The share of Sb replaced by As giving Al8In2Sb5P5 (Cm) a density of 3.830 g/cm³ (within 0.020 g/cm³) is sought. Each run uses MACE-MPA-0 in MACE. Runs are available only at 0, 20, 60, 80 and 100 %.

Initial setting 100 %, result 3.523 g/cm³. Result of the first run is below the target. That run already sat at the limit of the range, so the search can only move one way. 60 % gives 3.697 g/cm³. A line through the last two results gives about 29 %. Nearest setting is 20 %, result 3.834 g/cm³. That meets the tolerance. No further runs needed.

Run list, in order of execution:

```
share replaced (%)  density (g/cm³)
100                           3.523
60                            3.697
20                            3.834
```